### Reaching a wanted formation energy in Ge2N2O (Cmc2_1): a scan of the share of Ge replaced by Si

For Ge2N2O (Cmc2_1), the share of Ge replaced by Si is varied until the formation energy reaches −0.503 eV/atom within 0.060 eV/atom, with each run calculated by PBE in VASP 6.6.1. The choice is limited to 0, 25, 50, 75 and 100 %, because runs were possible only at these settings.

At 50 %, the first calculation gives −1.087 eV/atom. Because the value is too low and one run gives no direction, a second calculation is done at 100 %. The result is −1.643 eV/atom. The last step went the wrong way, so the next run is at 25 %, on the other side. It gives −0.810 eV/atom. Going in the same direction, the next run is at 0 %, since the last step was not large enough. The result is −0.536 eV/atom. The result lies close enough to −0.503 eV/atom to count as a match, and the search stopped here.